Which strain along [100] under uniaxial stress gives Y6AlInN8 (C2/m) a mean nearest-neighbour distance of 2.331 Å? We accept results within 0.001 Å. The calculations use UPET with PET-OMAD-S. We can only run the calculation at -0.75, 0, +0.75 and +1.5 %. No other settings are available.

The first run, at 0 %, gives 2.322 Å.

The last run gives a value that is too low. The next setting follows from the fact that stretching a crystal usually moves its atoms apart. It is +0.75 %, and it gives 2.327 Å.

A linear estimate puts the target at about +1.35 %. We choose the nearest setting, +1.5 %. The run gives 2.331 Å.

This meets the target. The search is over after three runs.